## Screening of crystals of space group I-4m2 that contain sulfur for a target Debye temperature

Calculations with Stillinger-Weber in LAMMPS 22 Jul 2025 are made, candidate by candidate, to find which of 12 crystals of space group I-4m2 that contain sulfur reaches a Debye temperature of 169.0 K within 6.0 K.

Earlier calculations give the volume per atom of every candidate, as listed in the following table.

| candidate | volume per atom (Å³) |
|---|---|
| Hg5Se4S | 27.51 |
| ZnCd2S3 | 23.00 |
| Zn8Te4Se3S | 25.27 |
| Cd5Se2S3 | 25.95 |
| ZnHg2S3 | 23.21 |
| Zn2CdS3 | 21.35 |
| Hg3TeS2 | 27.66 |
| Hg5Se2S3 | 26.29 |
| Cd3TeS2 | 27.61 |
| CdHgSeS | 26.41 |
| Zn2HgS3 | 21.46 |
| Cd5TeSe2S2 | 27.65 |

Among crystals of space group I-4m2 that contain sulfur, a larger volume per atom has mostly gone with a lower Debye temperature in earlier results. The choice of candidate is guided by this. A value of 296.4 K is calculated for the first candidate, Cd5Se2S3. With the result too high, Hg3TeS2 is calculated next, as its volume per atom of 27.66 Å³ is larger. The value obtained is 166.2 K. The target of 169.0 K is met, so this is the crystal that was looked for.